# Tuning the Poisson's ratio of InTlSe2 (I4/mcm) by pressure

We seek the pressure for which the Poisson's ratio of InTlSe2 (I4/mcm) equals 0.3106 within 0.0010. The calculations are done with PBEsol using VASP. Runs were possible only at the settings 0, 1.5, 3, 4.5 and 6 GPa.

We begin at 0 GPa. The result is 0.2882. Since the first setting lies at one end of the range, a result that is too low leaves only one side open. The search moves to 3 GPa. This run gives 0.2996.

Fitting a straight line to the last two runs points to about 5.9 GPa. We take 6 GPa as the nearest option. The result is 0.3106. The run at 6 GPa gives 0.3106, which is close enough to 0.3106. This concludes the search.